### Searching crystals of space group R3 for a target band gap

One candidate at a time, PBE calculations in SIESTA give the band gap of 9 crystals of space group R3, until one reaches 4.22 eV within 0.20 eV.

Previous calculations supply the following values of formation energy:

```
candidate   formation energy (eV/atom)
ScTi2BiO6                       -2.611
LaScAl2O6                       -3.244
LaSc2AlO6                       -3.308
Ni3PtSi4                        -0.371
Mg2TiGeS6                       -1.009
LiTa2AgO6                       -2.467
Mg2TiGeO6                       -2.529
Co3IrSi3Ge                      -0.463
Mg2TiGeSe6                      -0.824
```

The choice of candidate follows a pattern seen earlier for crystals of space group R3. Where the formation energy is higher, the band gap is mostly smaller. The first candidate is ScTi2BiO6, with a band gap of 0.00 eV. Too low. The next candidate should have a lower formation energy, so we take LaSc2AlO6 (-3.308 eV/atom). Its result is 4.17 eV. That settles the search: this crystal is the one wanted.